Task: find the share of Ge replaced by Sn that gives Si3Ge3N8 (Cc) a longitudinal speed of sound of 7.637 km/s, within 0.100 km/s. The answer comes from PBEsol calculations done in the unnamed code. The search is limited to the settings 0, 33.3, 66.7, 83.3 and 100 %, since runs are possible there and nowhere else.

The first setting is 100 %, and it gives 7.006 km/s. An end setting was tried first, and the value it gave lies below the target. The remaining candidates are therefore all on one side. 83.3 % is next and yields 7.150 km/s. A straight line through the last two runs reaches the target at about 27 %. The nearest available setting is 33.3 %, which gives 8.244 km/s. Drawing a straight line through the last two results puts the target near 61 %. The next run is at 66.7 %, the nearest setting available, and gives 7.686 km/s. That meets the target within the tolerance, so the search finishes with four runs.

The following table gives each run in sequence, from first to last.

```
share replaced (%)	longitudinal speed of sound (km/s)
100	7.006
83.3	7.150
33.3	8.244
66.7	7.686
```